The density of FeCo7 (Fmmm) is to be brought to 8.730 g/cm³ (tolerance 0.009 g/cm³) by varying the biaxial strain in the (010) plane. Each run uses EAM in LAMMPS. The calculations can be done at -3, -2, -1 and 0 % and at no other settings.

Starting at −3 %, the result is 8.857 g/cm³.

Current value: too high. Since stretching a crystal usually lowers its density, the next setting is −1 %. Result: 8.732 g/cm³. The target was 8.730 g/cm³, and this result is within tolerance. Done.